The question is which share of Al replaced by B brings the Poisson's ratio of AlN (wurtzite) to 0.248, within 0.006. Calculations with PET-OMAD-S in UPET 0.3.1 answer it. The available settings are 0, 50, 75 and 100 %. No others can be run.

The first run, at 75 %, gives 0.213. The value falls short of the target. One run cannot show which way to go. A second run at 100 % gives 0.128. The last step went the wrong way. The next run is at 50 %, on the other side. It gives 0.234. The last step helped but fell short. At 0 %, further along, the result is 0.248. The target is met at 0 %, with 0.248. In total, four runs were needed.